For 11 crystals that contain oxygen, the aim was to find one with an elastic constant C33 of 234.1 GPa, within 10.0 GPa. The elastic constant C33 was obtained one candidate at a time, with PET-OMat-S in UPET 0.3.1. Listed below is the volume per atom of each candidate, taken from earlier calculations.

| candidate | structure | volume per atom (Å³) |
|---|---|---|
| BaFe2PbO6 | P4/mmm | 12.580 |
| CrCuSn2O6 | R3 | 11.806 |
| LaFeSO2 | P4/mmm | 15.313 |
| Li2TaPO6 | R3 | 9.093 |
| CoPO4 | P3_121 | 14.182 |
| InBO3 | R-3c | 10.897 |
| Hf2FeAgO6 | R3 | 12.380 |
| Li2TaPO6 | R-3 | 9.117 |
| Li2Cr3SO8 | R-3m | 10.380 |
| CsAlC2O6 | R-3 | 13.547 |
| Zn4CdO5 | I-4m2 | 13.218 |

For crystals that contain oxygen, a larger volume per atom has been found in earlier results to go mostly with a lower elastic constant C33. The choice was guided by this. The first candidate taken was Zn4CdO5, and its elastic constant C33 came out as 149.4 GPa. Too low, so the search moved to a smaller volume per atom, choosing InBO3 at 10.897 Å³. It gave 175.7 GPa. Too low a result was obtained, and the next candidate, Li2TaPO6 (R-3), was picked for its smaller volume per atom of 9.117 Å³. Its result is 325.1 GPa. By a linear estimate through the last two results, the target lies at a volume per atom of about 10.201 Å³. Among the remaining candidates, Li2Cr3SO8 is closest, at 10.380 Å³, and gave 267.8 GPa. Based on the runs so far and the rule that guided them, a volume per atom between 10.380 Å³ and 10.897 Å³ would be required. None of the remaining candidates lies in that interval, so the search has been ended. Li2Cr3SO8 came closest, at 267.8 GPa.